**Selecting crystals that contain sulfur by minimum direct gap**

Among 10 crystals that contain sulfur, the target is a minimum direct gap of 2.84 eV to within 0.10 eV. Calculations use PW91 in GPAW and treat one candidate at a time. Before the property calculations, each structure was relaxed with PBEsol. The mean atomic mass of each candidate is known in advance:

```
candidate   structure  mean atomic mass (u)
ZnHgS2           P3m1                    83
GaCuS2          I-42d                    49
Sc2GaInS6          R3                    47
BaHfS3           P3m1                    82
Mg3Zn5SeS7       P3m1                    44
Al2CdS4           I-4                    42
MgS          wurtzite                    28
Pb6Te2SeS3       P3m1                   139
Li3PS4          I-42m                    23
Zn4TeS3          P3m1                    61
```

Among crystals that contain sulfur, a higher mean atomic mass has mostly gone with a smaller minimum direct gap in earlier results, and the search uses this as a guide.

Candidate 1, Pb6Te2SeS3, yields 0.81 eV.

Since the value is below the target, the next candidate has a lower mean atomic mass: BaHfS3 at 82 u, giving 1.69 eV.

Below target, so the search moves to Sc2GaInS6, with a lower mean atomic mass (47 u), and obtains 1.10 eV.

The result for Sc2GaInS6 departs from the expected trend, which shows that the mean atomic mass is only a rough guide. The search proceeds. To bring the value up, Li3PS4 is chosen for its lower mean atomic mass of 23 u. It yields 2.86 eV.

This crystal fits the requirement within the tolerance, which completes the search after four runs.